At which biaxial strain in the (001) plane does the band gap of Ta3NbO10 (Pm) reach 1.88 eV, within 0.02 eV? We answer this with calculations using LDA in the unnamed plane-wave code. Only a fixed set of settings is available. These are -1.6, -0.8, 0, +0.8 and +1.6 %.

The first setting tried is 0 %. It yields 1.97 eV.

Too high so far. A single run cannot show the direction. We therefore try +0.8 %, which gives 2.06 eV.

Draw a straight line through the last two results. It meets the target near −0.80 %. The closest setting we can use is −0.8 %, which gives 1.87 eV.

The result agrees with 1.88 eV within the tolerance. The search ends after three runs.